**Matching a required defect formation energy within a set of barium vacancies**

Using UPET 0.3.1 at the PET-OMat-S level, I search 10 barium vacancies for a defect formation energy of 2.8 eV, with a tolerance of 0.3 eV, calculating one candidate at a time.

The outward shift of the neighbours of each candidate is known from earlier calculations and is listed in the table below.

| candidate | crystal structure | defect | mean outward shift of neighbours (Å) |
|---|---|---|---|
| BaTaO3 | cubic perovskite | Ba vacancy, cell of 34 atoms | 0.042 |
| BaFe2As2 | I4/mmm | Ba vacancy, cell of 24 atoms | −0.021 |
| Ba2ZrO4 | I4/mmm | Ba vacancy, cell of 34 atoms | 0.176 |
| Ba3CaRu2O9 | P6_3/mmc | Ba vacancy (site 1 of 2), cell of 29 atoms | 0.042 |
| Ba3Ca | P6_3/mmc | Ba vacancy, cell of 23 atoms | −0.031 |
| Ba2BiSb2 | Immm | Ba vacancy, cell of 24 atoms | 0.008 |
| BaBr2 | Pnma | Ba vacancy, cell of 23 atoms | −0.085 |
| BaAlBO3F2 | P-62c | Ba vacancy, cell of 47 atoms | 0.123 |
| BaSnO3 | cubic perovskite | Ba vacancy, cell of 34 atoms | 0.124 |
| Ba2GaSnP | P2_1/m | Ba vacancy (3-fold site), cell of 29 atoms | 0.091 |

Since earlier results for barium vacancies mostly pair a larger outward shift of the neighbours with a higher defect formation energy, I use the outward shift of the neighbours to pick which candidate to try.

1. The Ba vacancy in Ba3CaRu2O9 is calculated first and gives 6.2 eV.
2. The value lies above the target, so I select the Ba vacancy in Ba3Ca, with a smaller outward shift of the neighbours of −0.031 Å. I find 0.8 eV.
3. Drawing a straight line through the two most recent results, I place the target at an outward shift of the neighbours of about −0.004 Å. Among those left, the Ba vacancy in Ba2BiSb2 (0.008 Å) lies nearest and gives 2.9 eV.

I therefore take this crystal as the one I was looking for, since its result meets the target within the tolerance. In total I made three runs.